Among 8 crystals that contain indium, I look for one with a density of states near the Fermi level of 0.392 states/eV per atom, within 0.020 states/eV per atom, calculating one candidate at a time with PBE+D4 in VASP 6.6.1. These values use structures that I first relax with PBEsol. The table below lists the mean atomic mass of each candidate, which is already known.

```
candidate      structure  mean atomic mass (u)
InBSbN               R3m                 65.35
GaInSb2             R-3m                107.02
SrIn2Ag           P4/mmm                106.28
BaInCuH6           F-43m                 35.75
LaInCu2          Heusler                 95.21
GaIn2SbAs2          P3m1                 95.16
InAgAu      half-Heusler                139.89
LaGaIn             P-6m2                107.82
```

I let earlier results for crystals that contain indium guide the choice. In those, the density of states near the Fermi level is mostly higher where the mean atomic mass is higher. First comes GaIn2SbAs2. Its density of states near the Fermi level is 0.068 states/eV per atom. Since the result lies below the target, I pick InAgAu, whose mean atomic mass is higher at 139.89 u. It gives 0.383 states/eV per atom. This meets the target 0.392 states/eV per atom within the tolerance, and the search ends with this crystal.